For Co3Pt (Cu3Au type), we vary the pressure until the change in volume per atom matches −2.5 % within 0.3 %. All runs use EAM in LAMMPS 22 Jul 2025. The available settings are limited to 5, 10, 15 and 20 GPa.

The first run, at 10 GPa, gives −4.6 %.

The value falls short of the target. To find the direction, we run a second calculation at 15 GPa, which gives −6.5 %.

From a straight line through the two most recent runs, the target lies at roughly 4.5 GPa. At 5 GPa, the closest available setting, we find −2.4 %.

This lies within the tolerance of the target, and the search ends here.